The aim is to find the biaxial strain in the (100) plane at which the mean nearest-neighbour distance of ZrSb2 (Fddd) comes to 3.0013 Å, within 0.0020 Å, using MACE-MPA-0 calculations in MACE 0.3.16. The accessible settings are limited to -2.25, -1.5, -0.75 and 0 %, and no intermediate values can be run.

The search starts at -0.75 %, which gives 3.0281 Å. At this stage the value is too high. Given that stretching a crystal usually moves its atoms apart, -1.5 % is the setting to try next, and it gives 3.0137 Å. Drawing a straight line through the last two results points to about -2.15 %. At -2.25 %, the nearest setting available, the result is 3.0000 Å. This meets the target of 3.0013 Å within the tolerance, and no further runs are needed after three runs.

Below, each run described above appears in the sequence in which it was performed.

```
strain (%)  mean nearest-neighbour distance (Å)
-0.75                                    3.0281
-1.5                                     3.0137
-2.25                                    3.0000
```